From 10 crystals of space group P2/m, find one with a formation energy of -1.001 eV/atom, to within 0.060 eV/atom. Candidates are calculated singly with PBE in ABINIT.

From earlier calculations, the candidates have the mean nearest-neighbour distances shown in the table.

| candidate | mean nearest-neighbour distance (Å) |
|---|---|
| NbWMo2 | 2.7609 |
| YScAlGaN4 | 2.0877 |
| YSc2AlN4 | 2.2289 |
| AlInCu2O4 | 1.9079 |
| TiNb5 | 2.8188 |
| HfTiMo2 | 2.7228 |
| HfNb5 | 2.8457 |
| ZrNb5 | 2.8424 |
| Ca4SnPbO8 | 2.2170 |
| YAlGa2N4 | 2.0820 |

Among crystals of space group P2/m, a larger mean nearest-neighbour distance has mostly gone with a higher formation energy in earlier results, so the search uses this as a guide. First comes AlInCu2O4. Its formation energy is -1.491 eV/atom. To bring the value up, YScAlGaN4 is taken next, since its mean nearest-neighbour distance is larger (2.0877 Å). The result is -0.994 eV/atom. That matches the target of -1.001 eV/atom, and the search stops after two runs.